Using LDA in CP2K 2026.2, we look for the pressure that brings the lattice parameter c of Al5BP3N3 (Cm) to 8.13 Å, within 0.01 Å. Now, runs can be done at 0, 3, 6 and 12 GPa, but not at any other setting.

First we try 0 GPa. That gives 8.18 Å. What we have so far is too high. Physics helps here: pressure usually shortens the lattice parameters. Following that, the next setting is 3 GPa, and it gives 8.13 Å. So we have hit the target of 8.13 Å within the tolerance, and it took two runs in total.